Sought is the one among 12 crystals of space group Pmm2 whose longitudinal speed of sound equals 4.33 km/s within 0.10 km/s. Each candidate is calculated in turn with MACE-MPA-0 using MACE.

The table below lists the volume per atom of each candidate, taken from earlier calculations.

<table>
<tr><th>candidate</th><th>volume per atom (Å³)</th></tr>
<tr><td>Hg4Te2SeS</td><td>33.02</td></tr>
<tr><td>Co6NiRu</td><td>11.32</td></tr>
<tr><td>GaInSbP</td><td>28.00</td></tr>
<tr><td>Al3Ga3As5N</td><td>21.32</td></tr>
<tr><td>NbCrSiC</td><td>12.19</td></tr>
<tr><td>Zn4TeSeS2</td><td>23.28</td></tr>
<tr><td>Si2Ge3Sn2C</td><td>21.59</td></tr>
<tr><td>HfTi2Pb3O9</td><td>13.91</td></tr>
<tr><td>TaPtIrW</td><td>15.69</td></tr>
<tr><td>KNb2BiO6</td><td>13.90</td></tr>
<tr><td>PdPt5Si5Ge</td><td>14.68</td></tr>
<tr><td>NbW2MoC4</td><td>10.62</td></tr>
</table>

Since earlier results for crystals of space group Pmm2 show a lower longitudinal speed of sound mostly where the volume per atom is larger, the candidates are chosen with this in mind.

1. Starting with Co6NiRu, the calculation gives 6.02 km/s.
2. Since the result is too high, the next candidate has a larger volume per atom. Al3Ga3As5N, with 21.32 Å³, gives 5.07 km/s.
3. Next is GaInSbP, with a volume per atom of 28.00 Å³, closest among the remaining candidates to the estimate of 29.11 Å³ from a straight line through the last two results. It gives 4.11 km/s.
4. Since the result is too low, the next candidate has a smaller volume per atom. Zn4TeSeS2, with 23.28 Å³, gives 4.28 km/s.

This is the crystal that was looked for, and the search ends here.